**Finding the biaxial strain in the (100) plane that gives Sn8Te7S (Pmmm) a chosen mean nearest-neighbour distance**

We look for the biaxial strain in the (100) plane that gives Sn8Te7S (Pmmm) a mean nearest-neighbour distance of 3.01 Å, to within 0.01 Å. Each run is a PBEsol calculation in GPAW 26.7.0. For this search, the available settings are -3, -2, -1 and 0 %. Values in between cannot be calculated.

First try: 0 %. This gives 3.05 Å. We know that stretching a crystal usually moves its atoms apart. The current value is too high. This points to -2 % as the next setting. The result is 3.01 Å. This is within the tolerance. The search ends.